The volume per atom of HfTi2WO8 (Pm) depends on the biaxial strain in the (001) plane. The setting at which it reaches 11.65 Å³, within 0.01 Å³, is located here by calculations with SevenNet-0 in SevenNet. The available settings are restricted to -0.5, 0, +0.5 and +1 %, and no intermediate values can be computed.

The initial run is made at −0.5 %. It gives 11.60 Å³. The next run uses +0.5 % and gives 11.65 Å³. This setting was chosen because the value so far was too low, and stretching a crystal usually gives it more volume. The result is thus close enough to the target, and the search is complete after two runs.